Target: a density of 8.995 g/cm³ for Hf2TiO6 (I4/mmm), within 0.030 g/cm³. The setting varied is pressure, and the density is calculated with MACE-MPA-0 using MACE. Runs are available only at 0, 4, 8 and 16 GPa.

Starting at 0 GPa yields 8.874 g/cm³. Current result: too low. It is known that pressure raises the density. That points to 4 GPa, which gives 9.015 g/cm³. The result meets the target (8.995 g/cm³) within tolerance. Search complete. Between the runs, interpolation puts exactly 8.995 g/cm³ at about 3.43 GPa.